Search over biaxial strain in the (010) plane for a chosen minimum direct gap of BN (Fmm2)

At which biaxial strain in the (010) plane does the minimum direct gap of BN (Fmm2) come to 4.61 eV, within 0.01 eV? Calculations with PBE in Elk answer this. For the crystal structures, a prior relaxation with rev-vdW-DF2 was used. At present, the runs are limited to -1.5, -0.75, 0, +0.75 and +1.5 %.

The first run, at 0 %, gives 4.50 eV. The value is below the target. With only one run, the direction is not yet known, so -1.5 % is tried next and gives 4.61 eV. This is within the tolerance, so the search ends here.